## Finding the biaxial strain in the (001) plane at which AlCoNi (Cm) reaches a wanted in-plane stress

We look for the biaxial strain in the (001) plane at which AlCoNi (Cm) has an in-plane stress of -5.752 GPa (to within 0.500 GPa), using PET-OMat-S in UPET. Runs can be performed at -2, -1, +1 and +2 %, but not at any intermediate setting.

At +2 %, the first result is 4.342 GPa. Given that more stretching needs more tensile stress, we step from a result that is too high to +1 %. There we find 2.301 GPa.

The last two runs suggest, on a straight line, a setting of about -2.9 %. We use -2 % and get -5.692 GPa. The result falls within the tolerance, and no further runs are needed.

Below is a summary of every run so far, listed in the order they were done.

| strain (%) | in-plane stress (GPa) |
|---|---|
| 2 | 4.342 |
| 1 | 2.301 |
| -2 | -5.692 |